Finding the share of Ta replaced by V that gives Ta2O5 (Pmmn) a chosen lattice parameter b

The goal is to find the share of Ta replaced by V that gives Ta2O5 (Pmmn) a lattice parameter b of 12.7921 Å, within 0.0200 Å. Calculations with HISS+SOC in the unnamed code are used for this. Runs are possible only at the following settings: 0, 6.25, 12.5 and 25 %.

A first run is made at 0 %. It gives 12.9662 Å. A value above the target at the end of the range leaves only one direction open. The run with 6.25 % comes next and gives 12.8751 Å.

The last two runs define a straight line. This line reaches the target at roughly 11.9 %. The run at the nearest setting, 12.5 %, gives 12.7809 Å. The result matches 12.7921 Å within the tolerance. So the search stops after three runs.